One at a time, candidates from 15 crystals that contain indium are calculated with PET-OMat-S in UPET, until one shows a Young's modulus of 252.4 GPa within 9.0 GPa.

Earlier calculations provide the mean nearest-neighbour distance for all candidates, shown in the table.

```
candidate    structure  mean nearest-neighbour distance (Å)
AlIn4Sb5           R3m                               2.8158
Cr6InSi           Pm-3                               2.2119
Ga2In2BiAs3       P3m1                               2.6241
InAgSn              Cm                               3.0998
In3SbP2           Pmm2                               2.6381
Al3InN4          P-43m                               1.9533
In6CoCu2Pd3       P2/m                               2.6875
ScInN2            Pmmn                               2.2644
NaScInHg        P4/nmm                               3.0778
ScAlIn2N4          R3m                               2.2316
Al2In6SbN7          Cm                               2.1133
In8SbP7             Cm                               2.5917
Y2ScIn5N8           Pm                               2.3276
AlInAs2          P-4m2                               2.5424
AlIn2As2N         Imm2                               2.3514
```

Among crystals that contain indium, a larger mean nearest-neighbour distance has mostly gone with a lower Young's modulus in earlier results, and the search uses this as a guide.

For the first candidate, Y2ScIn5N8, the result is 225.6 GPa. Since the value is too low, the search turns to a smaller mean nearest-neighbour distance, choosing ScAlIn2N4 (2.2316 Å). It gives 263.6 GPa. A linear estimate places the target at a mean nearest-neighbour distance of about 2.2599 Å. The nearest candidate still available is ScInN2, with 2.2644 Å, and its result is 254.4 GPa. That matches the target of 252.4 GPa, and the search stops with this crystal.